### Finding the strain along [001] under uniaxial stress that gives HfSeS (P2/m) a chosen mean nearest-neighbour distance

Which strain along [001] under uniaxial stress gives HfSeS (P2/m) a mean nearest-neighbour distance of 2.5857 Å, within 0.0003 Å? To find out, we calculate the mean nearest-neighbour distance with PET-OMat-S+D3(BJ) in UPET 0.3.1 at several settings. Only the settings -1, -0.5, 0, +0.5 and +1 % are open to calculation, and no values in between can be tried.

Our first calculation is made at 0 %. It gives 2.5827 Å.

So far the value is too low. Physics gives a clear hint here: stretching a crystal usually moves its atoms apart. Following that hint, we move to +0.5 % and obtain 2.5847 Å.

Since we are closer but not yet there, the next run goes further, to +1 %. It gives 2.5855 Å.

This meets the tolerance, and no further runs are needed.